Screening crystals of four elements for a specified band gap

A crystal with a band gap of 4.89 eV, within 0.20 eV, was sought among 11 crystals of four elements. The band gap was calculated for one candidate after another with HSE06@PBE in GPAW. All structures used here had first been relaxed with r2SCAN. The following table lists the mean atomic mass of each candidate, as already known:

| candidate | structure | mean atomic mass (u) |
|---|---|---|
| RbNaBeF4 | P6_3 | 28 |
| AgCNO | R3m | 37 |
| Mg3HgSe2S2 | P3m1 | 62 |
| B4SbAsP2 | Pmm2 | 38 |
| KTlPb2I6 | Amm2 | 142 |
| Zn2Cd2TeS3 | P3m1 | 72 |
| HfTeH2O6 | R-3 | 40 |
| SiGeSn2O8 | P2_1 | 39 |
| SiGeN2O | P2_1 | 29 |
| Al3GaIn2As6 | Cm | 69 |
| Cs2TeICl5 | I4mm | 78 |

The candidates were chosen with the help of earlier results for crystals of four elements, in which a higher mean atomic mass mostly goes together with a smaller band gap.

The first calculation was done for KTlPb2I6 and gave a band gap of 2.90 eV.

Too low, so the search moved to a lower mean atomic mass, choosing Cs2TeICl5 at 78 u. It gave 2.88 eV.

Against the rule of thumb, Cs2TeICl5 took the result further from the target. Evidently the mean atomic mass is not the only thing that matters, and the search went on. To bring the result up, HfTeH2O6 was taken next, as its mean atomic mass of 40 u is lower. It gave 4.80 eV.

With this value the target of 4.89 eV is reached within the tolerance, and this crystal was taken as the answer after three runs.